### Searching crystals of three elements for a target longitudinal speed of sound

We look among 10 crystals of three elements for one with a longitudinal speed of sound of 4.35 km/s, to within 0.10 km/s. Each candidate is calculated separately with PET-OMAD-S in UPET 0.3.1.

The table below gives the known mean atomic mass of each candidate.

| candidate | mean atomic mass (u) |
|---|---|
| Zn5Hg3S8 (Pm) | 74.1 |
| Ta6AlPt (Pm-3) | 163.5 |
| SrPb3Se4 (Pm-3m) | 128.1 |
| Hg2SeS (R3m) | 128.1 |
| Cd2HgSe3 (P3m1) | 110.4 |
| YTaO4 (I4_1/amd) | 55.6 |
| Cd2SnS3 (P-3m1) | 73.3 |
| LuHf2B6 (R-3m) | 66.3 |
| BaMg2Bi2 (P-3m1) | 120.8 |
| MgHgTe2 (I-42d) | 120.0 |

Among crystals of three elements, a higher mean atomic mass has mostly gone with a lower longitudinal speed of sound in earlier results, and this guides which candidate to try next.

1. The first candidate is BaMg2Bi2, and its longitudinal speed of sound comes out at 3.12 km/s.
2. That is below the target, so the next candidate should have a lower mean atomic mass: Zn5Hg3S8, whose mean atomic mass is 74.1 u. It gives 4.18 km/s.
3. The last two results, joined by a straight line, indicate a mean atomic mass of about 66.6 u. The next candidate is therefore LuHf2B6, whose mean atomic mass of 66.3 u is closest, and the calculation gives 6.90 km/s.
4. A straight line through the last two results suggests a mean atomic mass near 73.6 u. Cd2SnS3, at 73.3 u, is the nearest remaining candidate and yields 4.32 km/s.

This crystal meets the target of 4.35 km/s within the tolerance, so it is the one we were looking for, found after four runs.